Selecting among crystals of space group P3m1 by maximum zone-centre phonon frequency without LO shift

This section looks for one among 10 crystals of space group P3m1 with a maximum zone-centre phonon frequency without LO shift of 210.73 cm⁻¹, within 20.00 cm⁻¹. Candidates are calculated one at a time with PBEsol in the unnamed code. The table below lists the mean atomic mass of each candidate. These values are already known.

```
candidate,mean atomic mass (u)
ScAlBN3,20.79
Cd5HgS6,79.58
TiTaMoP3,69.61
In3NiCu,93.34
ZrNb2WN4,64.61
GaAuPd2Sn,119.65
Zr2TiMoN4,47.79
AlIn2P2N,55.43
TiTaNb2C2,73.11
AlGaInSb3,96.13
```

Earlier work on crystals of space group P3m1 gives a rule. A higher mean atomic mass mostly means a lower maximum zone-centre phonon frequency without LO shift. The search follows this rule.

The search begins with TiTaNb2C2, which gives 653.45 cm⁻¹. The value is too high. So the search moves to a higher mean atomic mass. The next candidate is AlGaInSb3 (96.13 u), which gives 312.11 cm⁻¹. The result is too high. The next candidate is GaAuPd2Sn, with a higher mean atomic mass of 119.65 u. It gives 216.98 cm⁻¹. This is the crystal that was looked for. The search ends here.